We look for a crystal among 13 crystals with the rock-salt structure with a linear thermal expansion coefficient at 300 K of 6 ×10⁻⁶/K, to within 1 ×10⁻⁶/K. Each candidate is calculated separately, using PET-OMAD-S in UPET.

The table below lists the Debye temperature of every candidate, as known from earlier calculations.

```
candidate  elastic Debye temperature (K)
ScBi                                 232
BaSe                                 203
YP                                   420
InN                                  487
ScP                                  523
RbCl                                 174
AlN                                 1190
ZrN                                  619
LiBr                                 279
InTe                                 170
TlI                                   92
MgO                                  928
ScN                                  891
```

Among crystals with the rock-salt structure, a higher Debye temperature has mostly gone with a smaller linear thermal expansion coefficient at 300 K in earlier results, and the search uses this to choose the next candidate.

The search begins with ScP, whose linear thermal expansion coefficient at 300 K is 11 ×10⁻⁶/K. Too high, so we choose a higher Debye temperature. The next candidate is ZrN (619 K), which gives 7 ×10⁻⁶/K. That settles it after two runs: this crystal is the one we were looking for.